We ask what share of In replaced by Sc brings the density of AlGa4In3As8 (Pm) to 4.937 g/cm³, allowing a deviation of 0.040 g/cm³. The answer is sought through calculations with PBEsol in VASP 6.6.1. At our disposal are runs at the settings 0, 33.3, 66.7 and 100 % and at no others, and it is within this set that the answer has to be found.

The first run, at 0 %, gives 5.242 g/cm³. The search began at an end of the available settings, where the result proved too high. With every remaining option on the opposite side, the natural next step was 33.3 %, and it produced 4.948 g/cm³. That is close enough to 4.937 g/cm³, so no further run is needed.